Aim of this experiment: find the pressure that brings the band gap of PbO (Pbcm) to 2.283 eV (tolerance 0.009 eV). Method: r2SCAN+rVV10, as implemented in VASP. Keep in mind that calculations are possible at 0, 1, 2, 3 and 4 GPa and at no other settings.

The first run, at 0 GPa, gives 2.398 eV. Because the opening run was made at an extreme setting and already gave a value that is too high, the search can only move in one direction. We continue with 1 GPa, which yields 2.334 eV. A straight line through the last two runs reaches the target at about 1.8 GPa. The nearest available setting is 2 GPa, which gives 2.285 eV. This lies within the tolerance around the target of 2.283 eV, so the search ends after three runs.